# Screening crystals with the Heusler structure for a target value of maximum zone-centre phonon frequency without LO shift

This section follows a search among 10 crystals with the Heusler structure for a maximum zone-centre phonon frequency without LO shift of 277 cm⁻¹, within 6 cm⁻¹, in which the candidates are calculated one at a time with PBEsol in VASP.

For each of the candidates, the mean nearest-neighbour distance has been determined in previous calculations. The values are as follows.

| candidate | mean nearest-neighbour distance (Å) |
|---|---|
| MgZn2Au | 2.7203 |
| Ag2AuSn | 2.8824 |
| CsK2Bi | 3.7687 |
| Li2TiAl | 2.6590 |
| MnCu2Sb | 2.6815 |
| MgZn2Pd | 2.6741 |
| Li2TlSb | 3.0080 |
| ScInCu2 | 2.7372 |
| HfInRh2 | 2.7706 |
| TiInAu2 | 2.8405 |

Earlier results for crystals with the Heusler structure show that those with a larger mean nearest-neighbour distance mostly have a lower maximum zone-centre phonon frequency without LO shift. This guides the choice among the candidates.

1. We begin with Ag2AuSn, for which the calculation gives 130 cm⁻¹.
2. Being too low, this points towards a smaller mean nearest-neighbour distance. The candidate Li2TiAl, with a mean nearest-neighbour distance of 2.6590 Å, gives 473 cm⁻¹.
3. The last two results, read as a straight line, place the target at a mean nearest-neighbour distance of about 2.7867 Å. This points to HfInRh2, the nearest of the remaining candidates at 2.7706 Å, which gives 182 cm⁻¹.
4. Joining the last two results by a straight line suggests a mean nearest-neighbour distance of about 2.7342 Å for the target. Among the crystals not yet calculated, ScInCu2, with 2.7372 Å, lies nearest, and its result is 237 cm⁻¹.
5. As the last result is too low, we move to MgZn2Pd, whose mean nearest-neighbour distance is smaller at 2.6741 Å, and obtain 273 cm⁻¹.

This meets the target 277 cm⁻¹ within the tolerance, and the search among the crystals concludes after five runs.